### Searching among crystals that contain zirconium for a set value of density

Among 9 crystals that contain zirconium, which one has a density of 11.72 g/cm³? The tolerance is 0.30 g/cm³. Candidates are calculated one after another with MACE-MPA-0 in MACE 0.3.16. The table below lists the mean atomic mass of each candidate, which is already known.

<table>
<tr><th>candidate</th><th>mean atomic mass (u)</th></tr>
<tr><td>ZrTa2C3 (P-3m1)</td><td>81.53</td></tr>
<tr><td>Ba4Zr5PbO15 (P4/mmm)</td><td>58.10</td></tr>
<tr><td>ZrHfS3O (Imma)</td><td>63.65</td></tr>
<tr><td>ZrTiN2 (P-3m1)</td><td>41.78</td></tr>
<tr><td>Zr2Ta5NbSi4 (Cmm2)</td><td>107.70</td></tr>
<tr><td>NaScZr2O6 (P4/mmm)</td><td>34.64</td></tr>
<tr><td>ZrP (P6_3/mmc)</td><td>61.10</td></tr>
<tr><td>CaZrS3 (Pnma)</td><td>45.50</td></tr>
<tr><td>Zr2HfCN2 (P-3m1)</td><td>66.83</td></tr>
</table>

Among crystals that contain zirconium, a higher mean atomic mass mostly goes with a higher density. The search uses this rule to choose the next candidate.

The calculation for ZrTiN2 comes first. It yields 6.19 g/cm³.

The result falls short of the target. So we choose Zr2HfCN2, whose mean atomic mass is higher at 66.83 u. Its result is 9.03 g/cm³.

The target is higher than this result. A candidate with a higher mean atomic mass is therefore chosen. ZrTa2C3, at 81.53 u, gives 11.56 g/cm³.

This crystal fulfils the target of 11.72 g/cm³. The search is complete.